## Finding a target longitudinal speed of sound among crystals of space group Cm that contain carbon

We search among 13 crystals of space group Cm that contain carbon for one with a longitudinal speed of sound of 2.911 km/s within 0.100 km/s, computing one candidate after the other with PET-OMAD-S in UPET 0.3.1. The candidates and their known mean atomic masses:

```
candidate	mean atomic mass (u)
Si4GeSnC4	35
NbSi3Ge2C2	43
Ta3W3C5	105
Si5SnC6	28
Si3GeSnC3	39
SiPb2C	114
W5Mo2C7	85
Si9GeC2	29
ZrSi2Ge2C	51
Hf2TaVC2	102
TaNbC2	74
Si7GeC2	29
Si4GeSn2C5	40
```

Earlier results on crystals of space group Cm that contain carbon guide the search. In that group, crystals whose mean atomic mass is higher mostly have a lower longitudinal speed of sound. We start with Si9GeC2, which gives 8.065 km/s. Since the value is too high, we choose SiPb2C, with a higher mean atomic mass of 114 u, and obtain 2.919 km/s. The search ends with SiPb2C, which gives 2.919 km/s and meets the target of 2.911 km/s.